## Finding a wanted minimum direct gap among crystals that contain nitrogen

The task is to find, among 10 crystals that contain nitrogen, one with a minimum direct gap of 4.618 eV, to within 0.300 eV. Each candidate needs its own TPSS calculation in Quantum ESPRESSO. You start from structures that were already relaxed with PBEsol.

For each candidate you already know the mean atomic mass, as listed here.

| candidate | mean atomic mass (u) |
|---|---|
| MgSiN2 (I-42d) | 20.10 |
| BN (zinc blende) | 12.41 |
| AlN (wurtzite) | 20.49 |
| Al5BN6 (R3) | 19.15 |
| Y3Si6N11 (P4bm) | 29.47 |
| CsTiCuN2 (P-4m2) | 54.47 |
| Li2CN2 (I4/mmm) | 10.78 |
| RbTiCuN2 (P-4m2) | 44.98 |
| YSc4AlN6 (Pm) | 31.65 |
| BN (wurtzite) | 12.41 |

For crystals that contain nitrogen, previous calculations show that mean atomic mass and minimum direct gap mostly move in opposite directions. A higher mean atomic mass thus points to a smaller minimum direct gap, and we choose accordingly.

The first candidate is BN (wurtzite), and its minimum direct gap comes out as 8.588 eV.

Since the value exceeds the target, YSc4AlN6 comes next, with a higher mean atomic mass of 31.65 u. It gives 0.228 eV.

A linear estimate from the last two results points to a mean atomic mass near 21.55 u. The closest remaining candidate is AlN (20.49 u), which yields 4.281 eV.

Joining the last two results by a straight line, you expect the target at a mean atomic mass of about 19.56 u. You pick Al5BN6, at 19.15 u, and get 4.499 eV.

The value is close enough to 4.618 eV, so this crystal is the answer.